At what biaxial strain in the (10-10) plane does the volume per atom of PtTe (R-3m) reach 22.332 Å³ within 0.040 Å³? Runs with rev-vdW-DF2 in VASP 6.6.1 settle this. Calculations are available only at -3.6, -2.4, -1.2 and 0 %, so the answer must be chosen from these settings.

The first run, at 0 %, gives 23.161 Å³.
It is known that stretching a crystal usually gives it more volume. The present value is too high, so the search moves to -1.2 % and obtains 22.860 Å³.
A linear estimate places the target at about -3.3 %. At -3.6 %, the nearest available setting, the result is 22.311 Å³.
This agrees with the target of 22.332 Å³ within the tolerance, so the search ends after three runs.